### Finding the strain along [0001] under uniaxial stress that gives Al2In5As5P2 (R3m) the wanted minimum direct gap

This page tracks a search: what strain along [0001] under uniaxial stress brings the minimum direct gap of Al2In5As5P2 (R3m) to 0.62 eV, to within 0.02 eV? The calculations use r2SCAN in VASP. A relaxation with PBEsol provides the crystal structures for these calculations. We can run the calculations only at -1, 0, +1 and +2 %.

The first run, at 0 %, gives 0.73 eV. Since the value is too high and one point gives no direction, we add a run at +2 %, which yields 0.57 eV. A straight line through the last two runs reaches the target at about +1.4 %. The nearest available setting is +1 %, which gives 0.65 eV. The search ends without a match. The neighbouring settings +1 % and +2 % bracket 0.62 eV, yet both results miss the tolerance. +1 % comes closest at 0.65 eV, and linear interpolation between the two puts the target at about +1.4 %.